### Finding the biaxial strain in the (001) plane at which Ti3NbO8 (C2/m) reaches a target mean nearest-neighbour distance

This part of the report searches for the biaxial strain in the (001) plane that gives Ti3NbO8 (C2/m) a mean nearest-neighbour distance of 1.9535 Å, within 0.0010 Å, based on calculations with PBEsol in VASP. Only the settings -3, -2, -1 and 0 % were available for the runs.

I started with a run at 0 %, which gives 1.9667 Å. It is known that stretching a crystal usually moves its atoms apart. As the current value was too high, this pointed towards -1 %, and that run returned 1.9596 Å. Drawing a straight line through the last two results, the target would be reached at about -1.9 %. The closest setting available is -2 %, and it gives 1.9533 Å. As this falls within the allowed deviation from 1.9535 Å, the search stopped here, having taken three runs in total.

The following table brings together each of these runs, listed in the order they were done.

| strain (%) | mean nearest-neighbour distance (Å) |
|---|---|
| 0 | 1.9667 |
| -1 | 1.9596 |
| -2 | 1.9533 |